# Looking for the right formation energy among crystals that contain gallium

Among 10 crystals that contain gallium, we calculate the formation energy of one candidate at a time with PBE in Quantum ESPRESSO, looking for one within 0.03 eV/atom of -0.45 eV/atom. Each candidate's mean atomic mass is known in advance, as the table shows:

```
candidate           mean atomic mass (u)
AlGa5Sb5As (Cm)                     88.3
Ga3InSb2As2 (Amm2)                  89.7
GaW4S8 (F-43m)                      81.7
Al2GaIn2N5 (Cm)                     42.3
Al6GaAs7 (R3m)                      54.0
GaNi2 (P6_3/mmc)                    62.4
Sc2Al3GaN6 (P-1)                    27.1
YSc2AlGa2N6 (Pmm2)                  35.8
AlGaSbP (Pm)                        62.4
AlGaBSb3 (P3m1)                     78.8
```

The choice is guided by a pattern seen earlier in crystals that contain gallium. Those whose mean atomic mass is higher mostly have a higher formation energy.

The first candidate is Al2GaIn2N5, with a formation energy of -0.56 eV/atom. Since the value falls short, we look for a higher mean atomic mass and choose Al6GaAs7, with 54.0 u. Its result is -0.47 eV/atom. So this is the crystal we set out to find, and it took two runs to get there.